## Finding the pressure that gives VW2Si6 (Immm) a chosen change in volume per atom

Here the pressure serves as the setting to be tuned. The goal is a change in volume per atom of −5.3 % for VW2Si6 (Immm), within 0.2 %, as calculated with PET-OMAD-S in UPET 0.3.1. Runs could be carried out at 4, 8, 12 and 16 GPa and at no other setting.

Starting at 4 GPa, the calculation returns −1.9 %. The first run was made at an extreme setting. Its result was too high. This left only the settings on one side as candidates. The next choice was 12 GPa, which gave −5.2 %. The target was −5.3 %, and this result lies within the tolerance. The search therefore ends.